## Finding the biaxial strain in the (0001) plane at which GaIn3Se3S (P3m1) reaches a target maximum zone-centre phonon frequency without LO shift

The maximum zone-centre phonon frequency without LO shift of GaIn3Se3S (P3m1) should come to 303 cm⁻¹, within 2 cm⁻¹. Calculations in UPET with PET-MAD-S 1.6+D3(BJ) show at which biaxial strain in the (0001) plane this happens. Runs are possible only at -3, -1.5, 0, +1.5 and +3 %.

The first run, at -1.5 %, gives 297 cm⁻¹. The result falls short of the target. With one run the direction is unknown, so the next run uses 0 %, which gives 287 cm⁻¹. A straight line through the last two runs reaches the target near -2.4 %. The nearest available setting is -3 %, which gives 308 cm⁻¹. No setting reaches 303 cm⁻¹ within the tolerance. -3 % and -1.5 % are neighbours, and their results bracket the target, but neither lies within the tolerance. The closest is -3 %, with 308 cm⁻¹. A straight line between the two results reaches 303 cm⁻¹ at about -2.3 %.